This search looks for the thickness of a film with (11-20) faces that gives AuPd (R-3m) a mean nearest-neighbour distance of 2.7877 Å, within 0.0008 Å. All runs use PBE in VASP 6.6.1. The choice is limited to 5.7, 7.2, 8.6 and 10.1 Å. Runs at other settings are not possible.

The first run is at 5.7 Å. It gives 2.7717 Å. Run one was at an extreme setting. The value was below the target. Only one direction is left to search. 7.2 Å was tried next. Result: 2.7744 Å. The last step went the right way but not far enough. The next run is at 8.6 Å. It gives 2.7875 Å. This is within the tolerance. The search ends here.

Each run from the steps above is listed here. The order is the order of the runs.

| thickness (Å) | mean nearest-neighbour distance (Å) |
|---|---|
| 5.7 | 2.7717 |
| 7.2 | 2.7744 |
| 8.6 | 2.7875 |